This section searches 14 crystals that contain vanadium for a net spin moment per atom of 0.23 μB within 0.01 μB, calculating one candidate after another with LAK in VASP. The atomic positions and cell shapes come from an earlier relaxation with PBE+D3(BJ).

Earlier calculations give the following values of density of states near the Fermi level for the candidates.

| candidate | DOS within 0.2 eV of the Fermi level (states/eV per atom) |
|---|---|
| VPtS4 (P2/m) | 0.40 |
| ScVTe2Se2 (P-6m2) | 0.42 |
| VSbAs2I2 (P-6m2) | 0.51 |
| VBi2SbI2 (P-6m2) | 0.49 |
| VMoS4 (P-6m2) | 0.12 |
| VBiSe4 (P-6m2) | 0.42 |
| VPtSe4 (P2/m) | 0.46 |
| VMoSe2S2 (P3m1) | 0.13 |
| VWSe4 (P-6m2) | 0.09 |
| TiVS4 (P-3m1) | 0.20 |
| VPtTe4 (P2/m) | 0.39 |
| TaVS4 (P-6m2) | 0.37 |
| VSbAs2Br2 (P-6m2) | 0.34 |
| VMo2Se3S3 (P3m1) | 0.12 |

Rule from earlier results, limited to crystals that contain vanadium: a higher density of states near the Fermi level mostly goes with a larger net spin moment per atom. This rule guides the choice.

Calculation begins with VMoSe2S2, which gives 0.16 μB. Too low. Next: TiVS4, with a higher density of states near the Fermi level (0.20 states/eV per atom). Result: 0.16 μB. The result falls short of the target. The next candidate has a higher density of states near the Fermi level: VSbAs2Br2 (0.34 states/eV per atom), giving 0.14 μB. The result for VSbAs2Br2 moved away from the target, contrary to the rule of thumb, so the density of states near the Fermi level does not determine the outcome alone. The search continues. Since the value lies below the target, VPtSe4 is chosen for its higher density of states near the Fermi level of 0.46 states/eV per atom. It yields 0.22 μB. The tolerance is met, and this crystal is the one looked for. The search took four runs.